For SiGe2C (P-6m2), the pressure is varied until the volume per atom comes to 15.504 Å³ within 0.100 Å³. Runs use Quantum ESPRESSO with rev-vdW-DF2. Calculations can be run at 0, 2, 4 and 6 GPa and at no other settings.

The search starts at 0 GPa with a result of 22.104 Å³. It is known that pressure lowers the volume per atom. As the value so far is too high, 2 GPa is chosen next and yields 15.830 Å³. The last step moved toward the target without reaching it. At 6 GPa, further on, the result is 15.247 Å³. From a straight line through the last two results, the target lies near 4.2 GPa. At 4 GPa, the closest available setting, the result is 15.526 Å³. That is close enough to 15.504 Å³, and no further runs are made.

The complete list of runs, in chronological order, is as follows.

```
pressure (GPa)  volume per atom (Å³)
0                             22.104
2                             15.830
6                             15.247
4                             15.526
```